From 15 crystals that contain tin, find one with a maximum zone-centre phonon frequency without LO shift of 119.2 cm⁻¹, to within 20.0 cm⁻¹. Candidates are calculated singly with SCAN in VASP 6.6.1.

Known volumes per atom of the candidates, from earlier calculations, are listed below.

```
candidate	volume per atom (Å³)
GeSn (zinc blende)	28.81
GeSn2Te2Se (P-3m1)	28.30
Sn2TeS (P4/mmm)	28.41
SnO2 (rutile)	12.05
BaSnO3 (cubic perovskite)	14.06
SnP (rock salt)	21.45
SiSn (Pmma)	26.67
SiSn (P-6m2)	26.95
GeSn (wurtzite)	28.77
SrSnO3 (cubic perovskite)	13.38
Ba2ZrSnO6 (P4/mmm)	14.47
Sn3Se2S (P-3m1)	26.15
HfSnO3 (P4mm)	13.85
SnPb3Te3Se (P4/mmm)	32.37
SnO2 (P4_2/nmc)	11.24
```

Since earlier results for crystals that contain tin mostly pair a larger volume per atom with a lower maximum zone-centre phonon frequency without LO shift, this trend directs the search. The first candidate is GeSn (zinc blende), with a maximum zone-centre phonon frequency without LO shift of 230.8 cm⁻¹. Since the value is too high, the search moves to a larger volume per atom. The choice is SnPb3Te3Se (32.37 Å³), which gives 130.4 cm⁻¹. Match found. The search is complete after two runs.